The aim is a density of 3.268 g/cm³ for GaAlP2 (P-4m2), within 0.007 g/cm³, and the biaxial strain in the (001) plane needed for it is determined by calculation (PBEsol, VASP). The choice of setting is confined to -3, -2, -1 and 0 %, as runs cannot be performed anywhere else.

A first run was made at 0 %, giving 3.247 g/cm³. The result so far is too low. Given that stretching a crystal usually lowers its density, the appropriate next setting is -1 %, and the value obtained with it is 3.282 g/cm³. No available setting meets the tolerance. The results for the neighbouring settings -1 % and 0 % enclose the target of 3.268 g/cm³, and the closer of the two is obtained with -1 %, at 3.282 g/cm³. Linear interpolation between them places the target at about -0.6 %.